We want to find the biaxial strain in the (001) plane at which Ti3Cu4 (I4/mmm) has a density of 7.042 g/cm³, to within 0.020 g/cm³, using PBEsol in Quantum ESPRESSO 7.5. The calculations can only be carried out at -2.4, -1.2, 0, +1.2 and +2.4 %, so the answer has to come from among these settings.

The search begins at -1.2 %, where the value is 7.114 g/cm³.

Our current value is too high. Physics points the way here: stretching a crystal usually lowers its density. Following that, we moved to 0 % and obtained 7.034 g/cm³. This meets the tolerance, and the search is finished.